Calculations with WC, carried out in SIESTA, are used to find the strain along [010] under uniaxial stress at which CuAgS (Pnma) has a minimum direct gap of 0.65 eV, to within 0.01 eV. Before these calculations, the structures were relaxed with PBE. At settings other than 0, +0.5, +1 and +1.5 %, no runs could be done.

The first run, at 0 %, gives 0.60 eV. The value from the first run is too low, and that run used the extreme setting. Accordingly, the search continues on the one remaining side with +0.5 %, which gives 0.65 eV. The result therefore agrees with the target of 0.65 eV within the tolerance, and no further run is needed.